Among 14 crystals that contain aluminium, which one has a formation energy of -1.2619 eV/atom? The tolerance is 0.0500 eV/atom. Candidates are calculated one after another with PBEsol in VASP.

For each candidate, the volume per atom is already available from earlier calculations. These values are collected in the following table.

| candidate | volume per atom (Å³) |
|---|---|
| AlGa2InSbAs3 (Cm) | 25.6 |
| AlGaAuSb3 (Imm2) | 28.7 |
| InAlSb2 (Pmn2_1) | 31.8 |
| Zn3AlPd2Pt2 (Fmm2) | 13.9 |
| ScAl2GaN4 (R-3m) | 9.3 |
| Al6CoNiRu (P3m1) | 15.3 |
| Al5Sb3AsP (Cm) | 26.0 |
| AlGaSbP (Cm) | 24.3 |
| AlIn2As2P (Pm) | 25.4 |
| NaAlTe2 (I4/mcm) | 27.9 |
| ScAl2GaN4 (P-42m) | 11.6 |
| VAlFe2 (Heusler) | 11.2 |
| AlIn3SbN3 (Pmm2) | 17.8 |
| Al2InSbAs2 (Imm2) | 26.4 |

Among crystals that contain aluminium, a larger volume per atom mostly goes with a higher formation energy. The search uses this rule to choose the next candidate.

1. First, AlIn3SbN3 is calculated. The result is 0.0024 eV/atom.
2. The target is lower than this result. A candidate with a smaller volume per atom is therefore chosen. ScAl2GaN4 (R-3m), at 9.3 Å³, gives -1.2142 eV/atom.

This matches the target of -1.2619 eV/atom within the tolerance. It is the crystal that was sought.